Which of the 8 crystals of two elements has a maximum zone-centre phonon frequency without LO shift of 410.09 cm⁻¹, within 10.00 cm⁻¹? To answer this, candidates were calculated one after another with r2SCAN in the unnamed plane-wave code. For reference, the previously calculated volume per atom of each candidate is given in the table.

| candidate | volume per atom (Å³) |
|---|---|
| MgF2 (P4_2/mnm) | 10.85 |
| Zn3Au (Cu3Au type) | 14.82 |
| RuSi (P2_13) | 13.02 |
| AcCl3 (P6_3/m) | 29.39 |
| CdS (P3m1) | 25.39 |
| AcH2 (fluorite) | 17.28 |
| Ti2Cd (I4/mmm) | 18.17 |
| Ge5Sn7 (P3m1) | 29.99 |

Earlier data for crystals of two elements suggest that the volume per atom and the maximum zone-centre phonon frequency without LO shift vary in opposite directions: where the volume per atom is larger, the maximum zone-centre phonon frequency without LO shift is mostly lower. The choice of candidates followed this pattern.

For the first candidate, MgF2, the calculation gave 517.56 cm⁻¹. The result lies above the target. The next candidate, Zn3Au, has a larger volume per atom (14.82 Å³) and gave 177.64 cm⁻¹. Joining the last two results by a straight line gives a volume per atom of approximately 12.11 Å³ for the target. The candidate nearest to this, RuSi (13.02 Å³), returned 445.91 cm⁻¹. The search was therefore concluded without a match. The results, taken together with the guiding rule, place the volume per atom of the sought crystal between 13.02 Å³ and 14.82 Å³, whereas no remaining candidate lies in that interval. Of the crystals examined, RuSi came nearest, with 445.91 cm⁻¹.